From a set of 12 crystals of space group P6_3/mmc that contain ruthenium, a crystal with a density of 18.82 g/cm³, within 0.50 g/cm³, is to be found. For this, PBE calculations in the unnamed plane-wave code are carried out on one candidate after another. The candidates are listed below together with their mean atomic mass, which is known in advance.

| candidate | mean atomic mass (u) |
|---|---|
| Ir4Ru | 174 |
| Ru2Mo | 99 |
| Ru2AlC | 60 |
| Ru2SiGe3 | 75 |
| RuSnC2 | 61 |
| RuSi3 | 46 |
| CoRu4 | 93 |
| Ir2Ru | 162 |
| Ir2Ru3 | 138 |
| Ru3Mo2 | 99 |
| IrRu4 | 119 |
| RuSe3 | 84 |

Among crystals of space group P6_3/mmc that contain ruthenium, earlier results indicate that a higher mean atomic mass mostly goes with a higher density. The search uses this as a guide.

Beginning with Ru2Mo, the calculation yields a density of 11.42 g/cm³. As the value is too low, a candidate with a higher mean atomic mass is selected, namely Ir4Ru, with 174 u. Its result is 20.08 g/cm³. From the last two results, a straight line gives a mean atomic mass of about 163 u as the estimate for the target. The candidate closest to it among those remaining is Ir2Ru (162 u), for which the calculation gives 18.82 g/cm³. The result matches the target of 18.82 g/cm³ within the tolerance, so this crystal is the one sought, found after three runs.